To find the biaxial strain in the (0001) plane that gives Sn2Se3S (P-3m1) an in-plane stress of 0.650 GPa within 0.100 GPa, I ran a series of r2SCAN+D3(BJ) calculations with VASP. I could run the calculations only at the following settings: -1, -0.5, +0.5 and +1 %.

A first run at +1 % resulted in 1.326 GPa. The last result was too high, and because more stretching needs more tensile stress, the following run used +0.5 %. It returned 0.682 GPa. This falls within the tolerance, and the search was complete.